This search looks through 12 chlorine-doped crystals that contain carbon for a substitution energy of 2.9 eV, within 0.1 eV. I ran MACE-MPA-0 calculations in MACE 0.3.16 for one candidate after another.

From earlier calculations I already have the distance to the site's neighbours for every candidate, as shown in the following table.

| candidate | crystal structure | defect | mean distance to neighbours (Å) |
|---|---|---|---|
| HfC | rock salt | Cl-doped, cell of 32 atoms | 2.52 |
| Ta3NbC4 | P-6m2 | Cl-doped, cell of 32 atoms | 2.46 |
| Zr2AlC | P6_3/mmc | Cl-doped, cell of 32 atoms | 2.50 |
| Hf4CN2 | I-4m2 | Cl-doped, cell of 35 atoms | 2.50 |
| In2CO | P3m1 | Cl-doped, cell of 36 atoms | 2.66 |
| Hf2W2C3 | R-3m | Cl-doped, cell of 28 atoms | 2.48 |
| Hf2CN | C2/m | Cl-doped, cell of 32 atoms | 2.49 |
| Zr2CN | P-3m1 | Cl-doped, cell of 36 atoms | 2.57 |
| YB2C2 | P4/mbm | Cl-doped, cell of 30 atoms | 2.23 |
| TiNbInC | P-6m2 | Cl-doped, cell of 32 atoms | 2.40 |
| TaNbC2 | P-6m2 | Cl-doped, cell of 32 atoms | 2.45 |
| W2C | Pbcn | Cl-doped, cell of 24 atoms | 2.38 |

Earlier results for chlorine-doped crystals that contain carbon link the two properties: a larger distance to the site's neighbours mostly means a lower substitution energy. I pick the candidate accordingly. I began with Cl-doped TaNbC2, whose substitution energy I calculated as 1.8 eV. The result is below the target. Next came Cl-doped W2C, with a smaller distance to the site's neighbours of 2.38 Å, which gave 4.6 eV. Linear estimate: distance to the site's neighbours of about 2.42 Å. Nearest remaining candidate: Cl-doped TiNbInC, 2.40 Å. Result: 2.5 eV. After three runs, I am ending the search without a match. Based on the results so far and the rule guiding the search, the crystal I am looking for should have a distance to the site's neighbours between 2.38 Å and 2.40 Å, but none of the untried candidates falls in that range. The closest result was that of Cl-doped TiNbInC, with 2.5 eV.